# Search over pressure for a chosen minimum direct gap of K2SiF6 (Fm-3m)

The minimum direct gap of K2SiF6 (Fm-3m) was to be brought to 10.8 eV, within 0.1 eV, by choosing the pressure. Each run used HSE06@PBE in GPAW. The calculations used structures relaxed beforehand with PBEsol. Runs were possible only at 0, 3, 6, 9 and 12 GPa.

The first run, at 0 GPa, gave 9.8 eV.

The search opened at an extreme setting. The value there was under the target, so the next run moved inward to 6 GPa, which yielded 10.8 eV.

The tolerance was met at this point, and the search for 10.8 eV was complete.